The question here is which strain along [111] under uniaxial stress brings the minimum direct gap of Be2C (antifluorite) to 4.415 eV, with a tolerance of 0.010 eV. The runs were done with r2SCAN in VASP 6.6.1. We can run the calculations at -2.25, -1.5, -0.75 and 0 %, and at no other settings.

At -1.5 %, the first result is 4.482 eV. We are above the target and cannot yet tell which way to move, so we run at -0.75 %. The result is 4.550 eV. From the last two runs, a linear estimate places the target at about -2.24 %. At -2.25 %, the nearest available setting, we obtain 4.414 eV. That is within the tolerance, which ends the search after three runs.